We look for the pressure that brings the volume per atom of Hf2SiC (R-3m) to 15.35 Å³, with a tolerance of 0.03 Å³, using PBE calculations in GPAW 26.7.0. Calculations can only be run at the following settings: 0, 2, 4 and 8 GPa.

Starting at 2 GPa, we obtain 15.52 Å³. The value so far is too high. Since pressure lowers the volume per atom, the next setting should be 8 GPa, which gives 15.02 Å³.

A straight line through the last two runs reaches the target at about 4.0 GPa. The nearest available setting is 4 GPa, which gives 15.35 Å³. The target of 15.35 Å³ is met within the tolerance, and the search ends here.